The aim is to find which of 9 crystals of space group Pmmm that contain silicon has a Fermi velocity of 4.32 ×10⁵ m/s, within 0.05 ×10⁵ m/s. The Fermi velocity is calculated with PBEsol in GPAW, one candidate at a time. Before these calculations, all structures were relaxed with PBE. For all candidates, the mean atomic mass is known in advance, as shown below.

<table>
<tr><th>candidate</th><th>mean atomic mass (u)</th></tr>
<tr><td>HfTiSiGe</td><td>81.8</td></tr>
<tr><td>TaNbSiGe</td><td>93.6</td></tr>
<tr><td>TiNbSiGe</td><td>60.4</td></tr>
<tr><td>ZrTiSi2</td><td>48.8</td></tr>
<tr><td>HfTiSi2</td><td>70.6</td></tr>
<tr><td>TiTaSi2</td><td>71.2</td></tr>
<tr><td>TiNbSi2</td><td>49.2</td></tr>
<tr><td>TiVSi2</td><td>38.7</td></tr>
<tr><td>ZrTiSiGe</td><td>60.0</td></tr>
</table>

Earlier results for crystals of space group Pmmm that contain silicon show that those with a higher mean atomic mass mostly have a higher Fermi velocity. This trend guides the choice of the next candidate.

1. For ZrTiSiGe, the first candidate, the result is 3.71 ×10⁵ m/s.
2. The result lies below the target, so the next choice is HfTiSi2, with a higher mean atomic mass of 70.6 u. This gives 4.33 ×10⁵ m/s.

This is the crystal the search was looking for, so no further candidates need to be checked.